This part of the data set asks which of 10 crystals that contain cadmium has a maximum zone-centre phonon frequency without LO shift of 710.9 cm⁻¹, within 20.0 cm⁻¹. The maximum zone-centre phonon frequency without LO shift is calculated for one candidate at a time with SevenNet-l3i5 in SevenNet.

Previous calculations provide the bulk modulus of each candidate. They are summarised in the table below.

| candidate | structure | bulk modulus (GPa) |
|---|---|---|
| Mg2Cd3Te4Se | Cm | 35 |
| TiCdCu2Se4 | I-42m | 56 |
| MgAl4CdO8 | F-43m | 183 |
| ZnCd2CuO4 | P3m1 | 109 |
| Mg3CdCo2Te6 | Pm | 34 |
| Al2CdGeO6 | R3 | 188 |
| Zn5Cd3S8 | P3m1 | 61 |
| CdHg4S5 | Imm2 | 50 |
| Cd3HgSeS3 | Pm | 51 |
| In2CdTe2Se2 | C2 | 22 |

For crystals that contain cadmium, the bulk modulus and the maximum zone-centre phonon frequency without LO shift have mostly risen together in earlier results. Those with a higher bulk modulus tend to have a higher maximum zone-centre phonon frequency without LO shift, and this guides the choice.

The first candidate is Mg2Cd3Te4Se, and its maximum zone-centre phonon frequency without LO shift comes out as 244.0 cm⁻¹. That is below the target. The next candidate therefore has a higher bulk modulus: Al2CdGeO6, at 188 GPa, which gives 704.3 cm⁻¹. This crystal fits the search, and no further candidates are needed.